The question is which of 15 crystals that contain indium has a band gap of 1.55 eV, within 0.10 eV. The band gap is calculated for one candidate at a time with SCAN in GPAW 26.7.0. These calculations start from structures relaxed with PBEsol. The table gives the known mean atomic mass for every candidate.

| candidate | mean atomic mass (u) |
|---|---|
| Ga2InAs3 (Imm2) | 79.84 |
| Sc2GaInO6 (Cm) | 37.04 |
| GaInCu2O4 (P2/m) | 46.95 |
| AlGaIn2O6 (P-6m2) | 42.23 |
| Li3In2 (R-3m) | 50.09 |
| AlInSbAs (Pmm2) | 84.62 |
| In4Sb2AsP (P-42m) | 101.09 |
| Y2InN3 (P-3m1) | 55.78 |
| VInO4 (Cmcm) | 38.29 |
| InAg3 (Cu3Au type) | 109.61 |
| VInC2 (P6_3mc) | 47.45 |
| TaVIn2O8 (Amm2) | 49.13 |
| Al3Ga3In2N8 (Pm) | 39.49 |
| GaInBP3 (P3m1) | 48.05 |
| AlIn3P4 (Amm2) | 61.92 |

The choice of candidate follows a rule for crystals that contain indium. In earlier results, a higher mean atomic mass mostly came with a smaller band gap. The calculation for In4Sb2AsP comes first. Its band gap is 0.00 eV. The result falls short. Next comes Ga2InAs3, with a lower mean atomic mass of 79.84 u. The calculation gives 0.37 eV. This is below the target. The next candidate should have a lower mean atomic mass. The choice is AlIn3P4 (61.92 u), which gives 1.53 eV. This is the crystal sought. The search stops after three runs.